# Finding the right biaxial strain in the (001) plane for a chosen minimum optical phonon frequency in TaW (Cmmm)

We look for the biaxial strain in the (001) plane that gives TaW (Cmmm) a minimum optical phonon frequency of 145.2 cm⁻¹, within 0.5 cm⁻¹. Each run is a PBEsol calculation in the unnamed code. Runs were possible at a fixed set of settings only. These were -1.2, 0, +1.2 and +2.4 %.

The search begins at +1.2 %, with a result of 143.8 cm⁻¹. The result is below the target. We need a second point to learn the direction. At -1.2 %, we get 135.2 cm⁻¹. The value moved away from the target. The next run is at +2.4 %, in the other direction. The result is 146.3 cm⁻¹. So the search stops here. The results for +1.2 % and +2.4 %, which are neighbours, enclose 145.2 cm⁻¹. Still, neither is within the tolerance. The closer result belongs to +2.4 %: 146.3 cm⁻¹. A straight line between the two would meet the target at about +1.9 %.